Which of 14 crystals of space group P4/mmm that contain silver has a minimum optical phonon frequency of 76.8 cm⁻¹, within 3.0 cm⁻¹? To answer this, the minimum optical phonon frequency is calculated for one candidate at a time with EAM in LAMMPS 22 Jul 2025.

Known from earlier calculations, the bulk modulus of the candidates is as follows.

```
candidate,bulk modulus (GPa)
Al9CuAg2,99.45
Cu2AgAu,125.81
FeAg,134.03
Al6CuAg,103.55
Ag6AuPd,112.47
CoCuAg2,134.89
ZrAg5,99.07
Al5Ag3,101.28
NiAg,127.08
Cu5Ag,109.08
CoCu6Ag,115.46
NiCu2Ag,111.96
TiAgPt2,182.81
CuAgPt2,214.72
```

Among crystals of space group P4/mmm that contain silver, a higher bulk modulus has mostly gone with a higher minimum optical phonon frequency in earlier results. The choice of candidate follows this.

First in line is Al9CuAg2. Its calculated minimum optical phonon frequency is 69.7 cm⁻¹.

Too low a result leads to Al6CuAg, a candidate with a higher bulk modulus (103.55 GPa). The calculation gives 90.4 cm⁻¹.

Since the result exceeds the target, the next candidate is Al5Ag3, with a lower bulk modulus of 101.28 GPa. Its result is 74.9 cm⁻¹.

In total three runs were needed to find the crystal that was looked for.